We seek the share of Fe replaced by Ru at which MnFeAs (P-62m) attains a formation energy of -0.1762 eV/atom, within 0.0005 eV/atom, using PBE calculations in GPAW. Calculations are, however, available only at 0, 33.3, 66.7 and 100 %, so the answer must be drawn from these settings alone.

A first calculation at 66.7 % produces -0.1680 eV/atom. This is too high, and a single run does not show in which direction to proceed, so a second run is made at 100 %. It gives -0.1664 eV/atom. The direction was wrong. A run at 0 %, on the opposite side, gives -0.1762 eV/atom. With the target met to within the tolerance, nothing further is required.

The table that follows sets out all of these runs in the sequence in which they were performed.

<table>
<tr><th>share replaced (%)</th><th>formation energy (eV/atom)</th></tr>
<tr><td>66.7</td><td>-0.1680</td></tr>
<tr><td>100</td><td>-0.1664</td></tr>
<tr><td>0</td><td>-0.1762</td></tr>
</table>